**Which biaxial strain in the (0001) plane gives Y2AlInN4 (P3m1) the wanted band gap**

Goal: a band gap of 1.487 eV for Y2AlInN4 (P3m1), within 0.005 eV, by choice of biaxial strain in the (0001) plane. The runs are done with SCAN in VASP. The geometries used here come from earlier relaxations with PBEsol. Only the settings -1, -0.5, 0, +0.5 and +1 % are available for runs.

The first run, at 0 %, gives 1.470 eV.

Since the value is too low and the direction is unknown, we try -1 %. This gives 1.504 eV.

Fitting a straight line to the last two results puts the target near -0.50 %. The run at -0.5 %, the nearest setting, gives 1.488 eV.

The deviation from the target of 1.487 eV is within the tolerance, so no further runs are needed.